This entry determines, by LDA calculations in SIESTA, the biaxial strain in the (111) plane at which LiZnN (half-Heusler) attains a minimum direct gap of 0.82 eV within 0.02 eV. For this question I am restricted to runs at -1.5, 0, +1.5 and +3 %.

The run at +3 % comes first and gives 0.70 eV.

I began at an extreme setting, and the value came out too low. That leaves the settings on a single side, and of these I take 0 % next. The result is 0.97 eV.

A straight line through the last two runs reaches the target at about +1.7 %. The nearest setting available is +1.5 %, which gives 0.83 eV.

This is within the tolerance, so I stop here.